## Finding the share of Pt replaced by Au at which Pt (fcc) reaches a target volume per atom

We sought the share of Pt replaced by Au at which the volume per atom of Pt (fcc) reaches 17.26 Å³, within 0.10 Å³, using PBE calculations in the unnamed plane-wave code. Within this study, runs can be made at 0, 37.5, 50, 75 and 100 % and at no other setting.

At 100 %, the initial calculation yields 17.97 Å³. 75 % was tried next, because the first run, made at the end of the range of settings, gave a value that was too high and left candidates on one side only. It gave 17.32 Å³. No further settings were tried, as this value falls within the tolerance. The search thus required two runs.